# Finding a crystal with a given effective hole mass among crystals that contain germanium

Our goal is a crystal with an effective hole mass of 0.371 mₑ, allowing 0.050 mₑ either way. There are 12 crystals that contain germanium to choose from, and each calculation, done with LDA in GPAW 26.7.0, covers one of them. Before these calculations, the crystal structures had been relaxed with r2SCAN+rVV10. Earlier calculations give the band gap for each candidate, as listed here.

```json
[
  {"candidate": "Ge2BiSbTe5", "structure": "P3m1", "band gap (eV)": 0.5},
  {"candidate": "Ge4Se3S", "structure": "Pm", "band gap (eV)": 0.9},
  {"candidate": "Ge5Sn3Se8", "structure": "Cm", "band gap (eV)": 0.7},
  {"candidate": "MgZrGe2O5", "structure": "P3m1", "band gap (eV)": 0.9},
  {"candidate": "GeSe", "structure": "Pnma", "band gap (eV)": 0.8},
  {"candidate": "Ge4SnTe4Se", "structure": "R3m", "band gap (eV)": 0.5},
  {"candidate": "Ge4Se3S", "structure": "P-1", "band gap (eV)": 0.8},
  {"candidate": "GeICl", "structure": "Pnma", "band gap (eV)": 2.3},
  {"candidate": "InGeBi3Se7", "structure": "P3m1", "band gap (eV)": 0.5},
  {"candidate": "GeSn3Se4", "structure": "Cmc2_1", "band gap (eV)": 0.6},
  {"candidate": "Ge3SnTeSe3", "structure": "Pm", "band gap (eV)": 0.5},
  {"candidate": "GeSnSeS", "structure": "Pm", "band gap (eV)": 0.7}
]
```

This trend holds for crystals that contain germanium in earlier results: a larger band gap mostly comes with a larger effective hole mass. It helps us decide which candidate to try. Our first calculation is for Ge4Se3S (P-1), and it gives an effective hole mass of 1.203 mₑ. That's above the target. Next is Ge2BiSbTe5, whose band gap is smaller at 0.5 eV, and it gives 0.107 mₑ. A straight line through the last two results puts the target at a band gap of about 0.6 eV. Of the remaining candidates, GeSn3Se4 comes nearest (0.6 eV), and it gives 0.361 mₑ. That matches the target of 0.371 mₑ, so the search ends with this crystal.